Which of 9 crystals of space group P-42m has an effective hole mass of 1.288 mₑ, within 0.050 mₑ? The effective hole mass is calculated for one candidate at a time with PBE in the unnamed code. For each candidate, the band gap has already been calculated. These values are as follows.

```
candidate       band gap (eV)
Sc2HgS4                 1.393
LiCuS                   0.639
Na2CuAgI4               1.762
NaSrLaTi4PbO12          1.728
Al4SbAs2P               0.648
Y2ScAlN4                0.899
ScAlGa2N4               2.404
NaCa2LaTi4O12           1.903
LiAgO                   0.822
```

The selection is guided by a trend seen in earlier results for crystals of space group P-42m: those with a larger band gap tend to have a larger effective hole mass.

The search starts with Al4SbAs2P, and the result is 0.223 mₑ.

The result is too low, so a crystal with a larger band gap is taken next: NaCa2LaTi4O12, with a band gap of 1.903 eV. It gives 1.805 mₑ.

The straight line through the two most recent results reaches the target near a band gap of 1.493 eV. Sc2HgS4, with 1.393 eV, is the closest candidate left. Its result is 1.531 mₑ.

Drawing a straight line through the last two points gives a band gap of approximately 0.941 eV. Among the candidates not yet calculated, Y2ScAlN4 (0.899 eV) is nearest, and it gives 1.318 mₑ.

Y2ScAlN4 meets the target with 1.318 mₑ, after four runs.